## Finding the strain along [0001] under uniaxial stress that gives MgCdSn2O6 (R3) the minimum direct gap we want

This example shows how to search for the strain along [0001] under uniaxial stress that brings the minimum direct gap of MgCdSn2O6 (R3) to 1.797 eV, within 0.004 eV. Each run is a PBEsol calculation in VASP 6.6.1. Only the following settings are available for the runs: 0, +1.5, +3 and +4.5 %.

A first run at 0 % returns 1.810 eV. Our first run sat at one end of the range of settings, and the value it gave was too high. The only way forward is towards the other end, so we try +1.5 % next and obtain 1.788 eV. No setting meets the tolerance. The target of 1.797 eV falls between the results for 0 % and +1.5 %, which are next to each other in the list of settings. Of these, +1.5 % comes closest, giving 1.788 eV. Drawing a straight line between the two results suggests the target would be reached at roughly +0.9 %.